Finding the strain along [0001] under uniaxial stress at which FeNi2Pd (R3m) attains a target volume per atom

Calculations with LAMMPS at the EAM level were used to find the strain along [0001] under uniaxial stress for which the volume per atom of FeNi2Pd (R3m) lies within 0.01 Å³ of 12.09 Å³. Only a fixed set of settings could be run, namely -3, -2, -1 and 0 %.

I began at −1 %, which gave 12.19 Å³.

The last result was too high, and because stretching a crystal usually gives it more volume, the following run used −2 %. It returned 12.14 Å³.

A linear estimate from the last two results puts the target near −3.0 %. I used the closest available setting, −3 %, which gave 12.09 Å³.

This falls within the tolerance, and the search was complete.